### Screening crystals of space group P2_1/c for a specified density

Among 8 crystals of space group P2_1/c, a density of 3.86 g/cm³, within 0.20 g/cm³, is sought. Each candidate is calculated in turn with PET-OMAD-S in UPET.

The candidates and their known mean atomic mass are as follows.

<table>
<tr><th>candidate</th><th>mean atomic mass (u)</th></tr>
<tr><td>Zn3P2O8</td><td>29.7</td></tr>
<tr><td>TiMoN</td><td>52.6</td></tr>
<tr><td>LiScTe4</td><td>93.7</td></tr>
<tr><td>LiBO2</td><td>12.4</td></tr>
<tr><td>K2SnCl6</td><td>45.5</td></tr>
<tr><td>FeTeS</td><td>71.8</td></tr>
<tr><td>CuP2</td><td>41.8</td></tr>
<tr><td>Na2Zn2S3</td><td>39.0</td></tr>
</table>

The choice is guided by earlier results for crystals of space group P2_1/c: a higher mean atomic mass usually comes with a higher density. The search starts with LiScTe4, which gives 5.57 g/cm³. The value lies above the target, so FeTeS is chosen for its lower mean atomic mass, 71.8 u. It yields 7.13 g/cm³. FeTeS gives a result further from the target, contrary to the rule of thumb. So more than mean atomic mass matters. As the result exceeds the target, the search turns to a crystal with a lower mean atomic mass, namely Zn3P2O8 (29.7 u), and obtains 3.99 g/cm³. This meets the target within the tolerance, so the search ends here with this crystal.